# Setting the band gap of Li4ScNbN4 (P2/m) by varying the strain along [100] under uniaxial stress

Sought: the strain along [100] under uniaxial stress that brings the band gap of Li4ScNbN4 (P2/m) to 0.96 eV, within 0.01 eV. Each run uses PBEsol in VASP. Runs are restricted to -3, -2, -1 and 0 %, and the search is confined to these settings.

A first run at 0 % yields 0.90 eV. The search began at the limit of the available settings, and the result there was too low. With only one direction left open, the next run took -2 % and returned 0.96 eV. That result is within the tolerance, and the search stops after two runs.